### Which share of Ga replaced by Ge yields the wanted lattice parameter c for GaSe (P-6m2)

Task: find the share of Ga replaced by Ge at which the lattice parameter c of GaSe (P-6m2) reaches 16.0080 Å, within 0.0090 Å. Calculations with SevenNet-l3i5+D3(BJ) in SevenNet answer this. At 0, 2.78, 6.25 and 25 % a run is possible, and at no other setting.

Starting at 2.78 % yields 15.9732 Å. That is too low. One run cannot show which way to go, so a second one follows at 25 %. It gives 16.1211 Å. Drawing a straight line through the last two results puts the target at about 8.0 %. The run at 6.25 %, the nearest setting, gives 16.0140 Å. That is within the tolerance of the target, so the search ends.